For LaYScAlO6 (R3), which biaxial strain in the (0001) plane gives a minimum direct gap of 4.170 eV within 0.030 eV? Calculations with LDA in Quantum ESPRESSO 7.5 decide. Before these calculations, the structures had been relaxed with PBEsol. Given: calculations can be carried out at -0.8, 0, +0.8 and +1.6 % and at no intermediate or further setting.

The first run is at +0.8 % and gives 4.319 eV. The result exceeds the target. To find the direction, a second run is made at +1.6 %, giving 4.154 eV. That meets the target of 4.170 eV within the tolerance, so no further run is needed.